Search over biaxial strain in the (110) plane for a chosen density of NiRhMo6 (Pm-3)

For NiRhMo6 (Pm-3) we search for the biaxial strain in the (110) plane that gives a density of 10.41 g/cm³ within 0.02 g/cm³. Each run is a PET-OMAD-S calculation in UPET. Only -1, 0, +1 and +2 % are available as settings for a run.

At 0 % the result is 10.52 g/cm³. Our last value was too high, and since stretching a crystal usually lowers its density, we know where to look next. The run at +2 % gives 10.32 g/cm³.

A straight line through the last two runs reaches the target at about +1.1 %. The nearest setting we can use is +1 %, and it gives 10.42 g/cm³. That is within the tolerance, so the search ends here.